# The band gap of crystals of space group Cm and the search for a target value

We look among 13 crystals of space group Cm for a band gap of 0.85 eV within 0.10 eV, calculating one candidate after another with RPBE in GPAW. The geometries come from an earlier relaxation with PBE. The table gives the known mean atomic mass for every candidate.

```json
[
  {"candidate": "MgZnH3F", "mean atomic mass (u)": 18.6},
  {"candidate": "GaAlN2", "mean atomic mass (u)": 31.2},
  {"candidate": "Al5GaAs4P2", "mean atomic mass (u)": 47.2},
  {"candidate": "AlGa2InO6", "mean atomic mass (u)": 37.7},
  {"candidate": "HfTi3O8", "mean atomic mass (u)": 37.5},
  {"candidate": "Al5In3N8", "mean atomic mass (u)": 37.0},
  {"candidate": "ZnCdSn4O6", "mean atomic mass (u)": 62.4},
  {"candidate": "Hf2Ta3CrC6", "mean atomic mass (u)": 85.3},
  {"candidate": "Sc2HfSiO7", "mean atomic mass (u)": 37.1},
  {"candidate": "AlGa2InSe6", "mean atomic mass (u)": 75.5},
  {"candidate": "GaInO3", "mean atomic mass (u)": 46.5},
  {"candidate": "Pt8Si7Ge", "mean atomic mass (u)": 114.4},
  {"candidate": "MnH4BrClO2", "mean atomic mass (u)": 22.9}
]
```

Earlier results for crystals of space group Cm show that those with a higher mean atomic mass mostly have a smaller band gap. This guides the choice.

The first candidate is Pt8Si7Ge, with a band gap of 0.00 eV. The result is too low. Hf2Ta3CrC6, with the lower mean atomic mass of 85.3 u, follows and gives 0.00 eV. Too low, hence ZnCdSn4O6, with mean atomic mass 62.4 u, which is lower. It gives 1.05 eV. A straight line through the last two results puts the target at a mean atomic mass of about 66.8 u. Nearest among those left is AlGa2InSe6 (75.5 u), which gives 0.82 eV. This is the crystal sought. The search took four runs.